Aim of this experiment: find the share of Te replaced by S that brings the entropy at 298 K of ZnTe (zinc blende) to 37.30 J/(K·mol of atoms) (tolerance 0.50 J/(K·mol of atoms)). Method: PBEsol, as implemented in VASP 6.6.1. No settings other than 0, 25, 50, 75 and 100 % can be used for a run.

The starting point is 0 %, with a result of 40.88 J/(K·mol of atoms). Because the opening run was made at an extreme setting and already gave a value that is too high, the search can only move in one direction. We continue with 25 %, which yields 38.32 J/(K·mol of atoms).

The direction was right, but the step was too short. The next run is at 75 %, further on. It gives 32.61 J/(K·mol of atoms). The target lies between the results at 25 % and 75 %, so we try 50 %, which lies between them. It gives 35.61 J/(K·mol of atoms). No available setting meets the tolerance. The target of 37.30 J/(K·mol of atoms) falls between the results for the neighbouring settings 25 % and 50 %, yet both miss it by too much. Closest is 25 %, which gave 38.32 J/(K·mol of atoms). Interpolating linearly between the two results, the target would be reached at about 34 %.

For reference, all runs are collected in the following table in the order they were carried out.

```
share replaced (%)  entropy at 298 K (J/(K·mol of atoms))
0                                                   40.88
25                                                  38.32
75                                                  32.61
50                                                  35.61
```